This search sought the share of Ta replaced by Nb giving TaVN2 (P-6) a lattice parameter c of 5.6879 Å, within 0.0020 Å. All runs used PET-OMat-S with UPET. Runs were possible only at 0, 33.3, 66.7 and 100 %.

At 100 %, the first run gave 5.6994 Å. An initial value above the target, obtained at the limit of the range, left settings on only one side to try. Next was 33.3 %: 5.6696 Å. A straight line through the last two runs reached the target at about 74 %. The nearest available setting, 66.7 %, gave 5.6876 Å. This was within the tolerance, and the search for 5.6879 Å ended after three runs.